There are 10 crystals of space group P6_3/mcm that contain gallium to choose from, and the aim is a formation energy of −0.27 eV/atom, within 0.02 eV/atom. Each candidate's formation energy is computed separately at the PBE level in VASP 6.6.1. The volume per atom of every candidate is already known from previous calculations. The values are as follows.

```
candidate  volume per atom (Å³)
Sr6GaN5                    21.3
Hf3V2Ga3                   17.2
Ti2V3Ga3                   15.2
Hf3Mn2Ga3                  16.9
Ca6GaN5                    17.7
V2Mn3Ga3                   14.7
V5AlGa3                    14.2
Hf3Cr2Ga3                  16.8
Ba6GaN5                    25.1
Cr5Ga3Ag                   14.3
```

Earlier results for crystals of space group P6_3/mcm that contain gallium show that those with a larger volume per atom mostly have a lower formation energy, and this guides the choice of candidate.

We begin with V5AlGa3, which gives −0.16 eV/atom. The next candidate, V2Mn3Ga3, has a larger volume per atom, namely 14.7 Å³, since the last result was too high. Its value is −0.02 eV/atom. That V2Mn3Ga3 moves the result away from the target indicates that the volume per atom is only a partial guide. The search is continued. As the result exceeds the target, the next candidate should have a larger volume per atom. Ca6GaN5, with 17.7 Å³, yields −0.80 eV/atom. A straight line through the last two results puts the target at a volume per atom of about 15.7 Å³. Of the remaining candidates, Ti2V3Ga3 comes nearest (15.2 Å³), and it gives −0.15 eV/atom. On a linear estimate from the last two results, the target corresponds to a volume per atom of roughly 15.7 Å³. The closest remaining candidate is Hf3Cr2Ga3, at 16.8 Å³, which yields −0.28 eV/atom. The target of −0.27 eV/atom is matched to within the tolerance, and the search among the crystals stops here.